The density of NaZnSb (P4/nmm) depends on the biaxial strain in the (001) plane. The aim is a value of 4.59 g/cm³, within 0.01 g/cm³. The runs use MACE-MPA-0 in MACE. Calculations are available only at -1.5, 0, +1.5 and +3 %.

At +3 %, the first run gives 4.43 g/cm³. A result that is too low calls for a change of setting. The change is chosen because stretching a crystal usually lowers its density. +1.5 % is taken next. It yields 4.51 g/cm³. A linear estimate from the last two runs puts the target near 0.0 %. The closest setting that can be used is 0 %. The run there gives 4.59 g/cm³. This is within the tolerance. The search ends here.